Among 13 crystals of four elements, a crystal with a volume per atom of 14.63 Å³, within 0.70 Å³, is sought. Each volume per atom comes from a PBEsol calculation in VASP 6.6.1, done one candidate after another.

The mean atomic mass of each candidate is already known and is listed below.

```
candidate    structure  mean atomic mass (u)
Mg4Cu4Sn3Sb      P-43m                 69.11
Rb2AgAsO4       P2_1/m                 52.22
AlCdPS             R3m                 50.61
Sr4MgHf3O10      I-4m2                 59.46
LuCuAsI           P3m1                110.08
SrHfRu6Si4      P6/mmm                 82.07
Ca2TeSeO6           Pm                 38.27
VW3CN3            P3m1                 82.06
In3AgP2Te2       P-4m2                 96.18
Ba2CeTiO6       P4/mmm                 55.86
Ca2TiNiO6       P4/mmm                 28.27
SbAsTe2S            Pm                 96.79
Cd2Cu2SeS3          Cm                 65.88
```

Guiding the choice here is a trend from earlier results for crystals of four elements, in which a higher mean atomic mass mostly comes with a larger volume per atom.

For the first candidate, AlCdPS, the result is 22.22 Å³. Since the result is too high, Ca2TiNiO6 is chosen for its lower mean atomic mass (28.27 u). It gives 10.62 Å³. The last two results, joined by a straight line, suggest a mean atomic mass near 35.99 u. Next is Ca2TeSeO6 (38.27 u), the closest remaining, with 14.20 Å³. The search is complete, since this crystal's result is within the tolerance.